At which biaxial strain in the (0001) plane does the mean nearest-neighbour distance of WMoTe4 (P-6m2) reach 2.728 Å, within 0.001 Å? Calculations with rev-vdW-DF2 in VASP are used to find out. For this, the options are -1.5, -1, -0.5 and 0 %, with nothing outside that list.

First up is 0 %, giving 2.734 Å. The value so far is too high. Since stretching a crystal usually moves its atoms apart, the next run uses −0.5 %, which gives 2.731 Å.

Using a straight line through the two latest runs, the estimate is about −1.00 %. The nearest setting available is −1 %. Result: 2.728 Å. Close enough to 2.728 Å, so no further runs are needed.

All of the runs above appear in the following table, in order of execution.

| strain (%) | mean nearest-neighbour distance (Å) |
|---|---|
| 0 | 2.734 |
| −0.5 | 2.731 |
| −1 | 2.728 |